Tuning the mean nearest-neighbour distance of CdTe (zinc blende) through the share of Te replaced by S

The question was which share of Te replaced by S brings the mean nearest-neighbour distance of CdTe (zinc blende) to 2.56 Å, give or take 0.02 Å. I answered it with PET-OMat-S runs in UPET. We can only run it at 0, 25, 50, 75 and 100 %.

The starting point was 75 %, which gave 2.62 Å.

The value was too high. With one point I didn't know the direction, so I tried 25 %. That gave 2.71 Å.

The result moved the wrong way. So the next run was at 100 %, on the other side. It gave 2.57 Å.

This lies within the tolerance of the target. The search took three runs.